Finding a crystal with a given effective electron mass among crystals that contain aluminium

Goal: one of 10 crystals that contain aluminium with an effective electron mass of 0.083 mₑ, within 0.020 mₑ. Candidates are calculated singly with r2SCAN in VASP 6.6.1.

Earlier calculations provide the minimum direct gap for all candidates, as follows.

```json
[
  {"candidate": "Al2AgAsSe2", "structure": "I-4m2", "minimum direct gap (eV)": 1.4},
  {"candidate": "ScAl2GaN4", "structure": "Cm", "minimum direct gap (eV)": 3.8},
  {"candidate": "Sr2NbAlO6", "structure": "P4/mmm", "minimum direct gap (eV)": 1.4},
  {"candidate": "LiHf2AlO6", "structure": "Pmm2", "minimum direct gap (eV)": 3.2},
  {"candidate": "AlIn2Sb3", "structure": "Imm2", "minimum direct gap (eV)": 0.6},
  {"candidate": "AlIn7AsP7", "structure": "Pm", "minimum direct gap (eV)": 1.1},
  {"candidate": "ScAl2GaN4", "structure": "P3m1", "minimum direct gap (eV)": 3.4},
  {"candidate": "Al8As5P3", "structure": "Amm2", "minimum direct gap (eV)": 1.8},
  {"candidate": "Mg2NbAlO6", "structure": "Fm-3m", "minimum direct gap (eV)": 2.4},
  {"candidate": "Al2GeSe", "structure": "I-42d", "minimum direct gap (eV)": 1.7}
]
```

In earlier results for crystals that contain aluminium, the effective electron mass was mostly larger when the minimum direct gap was larger. This guides the search.

The search begins with Sr2NbAlO6. Its effective electron mass is 0.434 mₑ. That is too high, so I take a crystal with a smaller minimum direct gap next: AlIn2Sb3, whose minimum direct gap is 0.6 eV. It gives 0.041 mₑ. That is too low, so I take a crystal with a larger minimum direct gap next: AlIn7AsP7, whose minimum direct gap is 1.1 eV. It gives 0.086 mₑ. This crystal meets the target, and I end the search.